For La2RuBiO6 (R3), the pressure giving a density of 8.277 g/cm³ (within 0.020 g/cm³) is determined by PET-OMat-S calculations in UPET 0.3.1. Calculations are available only at 2.5, 5, 7.5 and 10 GPa.

We start at 5 GPa and obtain 7.987 g/cm³. The current value is too low, and pressure raises the density. The search therefore moves to 10 GPa, which yields 8.268 g/cm³. This lies within the tolerance, and the search is complete.